# Searching crystals of two elements for a wanted transverse speed of sound

The aim here is to find, among 10 crystals of two elements, one with a transverse speed of sound of 2.311 km/s to within 0.100 km/s. Each candidate is calculated in turn using PBEsol in VASP 6.6.1.

Each candidate's mean nearest-neighbour distance has been calculated before, and the values are gathered here.

```
candidate	structure	mean nearest-neighbour distance (Å)
SrAg3	Cu3Au type	3.15
CoAs	Pnma	2.28
YNi2	cubic Laves	2.64
ZrN	rock salt	2.28
SrO	zinc blende	2.40
ScAl2	cubic Laves	2.82
LiPd7	Fm-3m	2.72
LaSe	rock salt	3.01
YSn3	Cu3Au type	3.28
NbW2	I4/mmm	2.75
```

Earlier results for crystals of two elements show that those with a larger mean nearest-neighbour distance mostly have a lower transverse speed of sound, which helps guide the choice here.

Our first calculation, for YSn3, yields 1.698 km/s.

Since the result is below the target, the next candidate should have a smaller mean nearest-neighbour distance. We pick SrAg3 (3.15 Å), which gives 1.145 km/s.

The outcome for SrAg3 runs against the rule of thumb, so the mean nearest-neighbour distance cannot be all that matters. We proceed with the remaining candidates. With the result below the target, we try NbW2, whose mean nearest-neighbour distance of 2.75 Å is smaller. Its result is 2.797 km/s.

The last two results, joined by a straight line, suggest a mean nearest-neighbour distance of about 2.87 Å. The closest remaining match is ScAl2, with 2.82 Å, giving 4.890 km/s.

Against the rule of thumb, the result for ScAl2 moved away from the target, so the mean nearest-neighbour distance is clearly not all that counts. The search continues. Since the result is above the target, the next candidate should have a larger mean nearest-neighbour distance. We pick LaSe (3.01 Å), which gives 2.286 km/s.

It therefore matches the target of 2.311 km/s, and the search is complete.